Tuning the mean nearest-neighbour distance of FeCoB2 (Pmn2_1) by biaxial strain in the (010) plane

The question addressed here is what biaxial strain in the (010) plane gives FeCoB2 (Pmn2_1) a mean nearest-neighbour distance of 1.954 Å, allowing a deviation of 0.001 Å. It is answered by calculations with MACE-MPA-0 in MACE 0.3.16. Runs can be carried out at -1.5, -0.75, 0, +0.75 and +1.5 % and at no other settings.

The search begins at +1.5 %, where the result is 1.963 Å. So far the value is too high. It is known that stretching a crystal usually moves its atoms apart. The search therefore continues with 0 %, and the result is 1.954 Å. The tolerance is satisfied with this run, which concludes the search after two runs.